**Pressure required for a given volume per atom in Pt8Bi2Te (P4/mmm)**

Target: volume per atom of Pt8Bi2Te (P4/mmm) equal to 17.915 Å³, within 0.020 Å³. The pressure needed is found from PBEsol calculations in VASP 6.6.1. No settings other than 0, 1.5, 3 and 4.5 GPa can be run.

The search begins at 0 GPa, which gives 18.077 Å³.
Because pressure lowers the volume per atom, and the value obtained so far is too high, the search was moved to 3 GPa. This run gave 17.783 Å³.
The last two runs, joined by a straight line, put the target near 1.7 GPa. At 1.5 GPa, the nearest available setting, 17.924 Å³ is obtained.
The value is within the tolerance, and the search was stopped here, after three runs.

A record of all runs, in chronological order, is given below.

```
pressure (GPa)  volume per atom (Å³)
0                             18.077
3                             17.783
1.5                           17.924
```